The aim is to find the share of Pd replaced by Pt at which ScPdSb (half-Heusler) has a Young's modulus of 142.44 GPa, within 1.00 GPa. Each run is a PBEsol calculation in the unnamed code. Runs are possible at 0, 25, 50, 75 and 100 % only.

At 0 %, the result is 132.86 GPa.

The value from the first run, taken at a range limit, is under the target. The search continues on the one open side with 50 %, which gives 142.43 GPa.

This matches the target within tolerance. Two runs in total.